**Looking through crystals that contain germanium for a crystal with a given bulk modulus**

The task is to find, among 11 crystals that contain germanium, a crystal with a bulk modulus of 50.5 GPa, within 6.0 GPa. Each candidate is calculated in turn with PET-MAD-S 1.6 in UPET 0.3.1. For each candidate, the volume per atom is known from earlier calculations and appears below.

```
candidate   structure  volume per atom (Å³)
WSiGe          P4/nmm                 14.21
GeSn2C          P-4m2                 21.76
Zr3Ge3N8         R-3m                 11.80
SiGe4Pb3        P-43m                 29.18
Ta2Si2Ge3C       Cmm2                 16.56
Si11Ge             Cm                 20.36
WSiGe2O8         Cmm2                  9.54
Ta3SiGe4        P-43m                 24.04
Hf2V2Si3Ge         Pm                 15.31
Si3Ge7            R3m                 21.99
RbLaAl2Ge2       Pmm2                 26.02
```

For crystals that contain germanium, earlier results suggest a simple guide: a larger volume per atom usually comes with a lower bulk modulus. First up is WSiGe2O8. Its bulk modulus is 231.4 GPa. That is too high, so the next candidate should have a larger volume per atom: RbLaAl2Ge2, with 26.02 Å³. It gives 52.9 GPa. That meets the target of 50.5 GPa, and this crystal is the one we were after.